Biaxial strain in the (001) plane as a control on the density of AgMo (Cmmm)

The aim is to find the biaxial strain in the (001) plane at which AgMo (Cmmm) attains a density of 10.929 g/cm³, to within 0.020 g/cm³. Calculations with PBEsol in VASP provide the answer. Only the settings -1.6, -0.8, 0, +0.8 and +1.6 % enter the calculations, so the answer must come from among them.

A first run at 0 % returns 10.746 g/cm³.

The search now has a value that is too low. Because stretching a crystal usually lowers its density, it turns to -0.8 %, and this run produces 10.843 g/cm³.

The linear estimate from the last two runs points to about -1.51 %. We run the nearest available setting, -1.6 %, and obtain 10.942 g/cm³.

The value now falls within the tolerance, which ends the search after three runs.

The runs discussed above appear in order in the following table.

```
strain (%)  density (g/cm³)
0                    10.746
-0.8                 10.843
-1.6                 10.942
```